### Screening crystals that contain oxygen for maximum zone-centre phonon frequency without LO shift

The task is to find a crystal with a maximum zone-centre phonon frequency without LO shift of 717.1 cm⁻¹, within 10.0 cm⁻¹, among 12 crystals that contain oxygen. The maximum zone-centre phonon frequency without LO shift of each candidate is computed separately with PBEsol in VASP. Earlier calculations give the following values of mean nearest-neighbour distance for the candidates.

<table>
<tr><th>candidate</th><th>structure</th><th>mean nearest-neighbour distance (Å)</th></tr>
<tr><td>Li5NbO5</td><td>C2/m</td><td>1.958</td></tr>
<tr><td>LaAgO2</td><td>P6_3/mmc</td><td>2.115</td></tr>
<tr><td>LiGePO4</td><td>I-4</td><td>1.711</td></tr>
<tr><td>Mg2GeO4</td><td>P-3m1</td><td>1.854</td></tr>
<tr><td>SnSiO4</td><td>I4_1/a</td><td>1.736</td></tr>
<tr><td>BaHf2PbO6</td><td>Pmm2</td><td>2.180</td></tr>
<tr><td>TiO2</td><td>Pbca</td><td>1.879</td></tr>
<tr><td>ScIn3O6</td><td>Cm</td><td>2.073</td></tr>
<tr><td>Si2SnO6</td><td>C2</td><td>1.662</td></tr>
<tr><td>YInO3</td><td>R32</td><td>2.177</td></tr>
<tr><td>Sr4TiSnO8</td><td>C2/m</td><td>2.108</td></tr>
<tr><td>ZrHfSi2O8</td><td>P-4m2</td><td>1.831</td></tr>
</table>

The choice is guided by a trend seen in earlier results for crystals that contain oxygen: a larger mean nearest-neighbour distance mostly comes with a lower maximum zone-centre phonon frequency without LO shift. The first run concerns YInO3 and gives 579.6 cm⁻¹. This is too low, so a crystal with a smaller mean nearest-neighbour distance is tried next: Li5NbO5, whose mean nearest-neighbour distance is 1.958 Å. It gives 722.0 cm⁻¹. The result meets the target of 717.1 cm⁻¹, so this is the crystal that was looked for.